**Films with (100) faces: identification of a crystal with a specified ionisation energy**

Which of 12 films with (100) faces has an ionisation energy of 4.8 eV within 0.1 eV? To answer this, the ionisation energy was calculated candidate by candidate using SCAN in VASP. All crystal structures were relaxed beforehand with PBEsol.

The table below lists the band gap of each candidate as known from earlier calculations.

| candidate | crystal structure | film | band gap (eV) |
|---|---|---|---|
| TiO2(100) | C2/m | 11.7 Å | 3.19 |
| LiAlBr4(100) | Cmmm | 16.8 Å | 1.19 |
| RbGeCl3(100) | P2_1/m | 10.9 Å | 4.13 |
| MgZnO2(100) | Pmn2_1 | 9.8 Å | 2.56 |
| Ga3Sb2As(100) | I-4m2 | 10.6 Å | 0.49 |
| RbNaLi2O2(100) | Pmn2_1 | 6.9 Å | 1.78 |
| Al5AsP4(100) | I-4 | 17.4 Å | 0.71 |
| SiGeSn2O8(100) | Cmm2 | 9.6 Å | 1.27 |
| ZrO2(100) | – | 8 Å, O at the surface | 4.04 |
| Bi2SO2(100) | I4/mmm | 3.8 Å | 1.83 |
| KIO3(100) | P2_1/m | 8.3 Å | 3.82 |
| Mg4ZnO5(100) | C2/m | 17.2 Å | 0.50 |

For films with (100) faces, earlier results indicate that the ionisation energy tends to be higher when the band gap is larger. This was used to select the next candidate. The search starts with TiO2(100), which gives 7.9 eV. The value lies above the target. Mg4ZnO5(100), whose band gap is smaller at 0.50 eV, was calculated next and gives 4.4 eV. A straight line through the last two points reaches the target at a band gap of about 0.81 eV. Among the candidates not yet calculated, Al5AsP4(100) (0.71 eV) is closest and yields 5.4 eV. The search was stopped after three runs. According to the results so far and the rule used to select candidates, the sought crystal should have a band gap in the range 0.50 eV to 0.71 eV. No untried candidate lies in this range, and the closest value obtained was 4.4 eV, for Mg4ZnO5(100).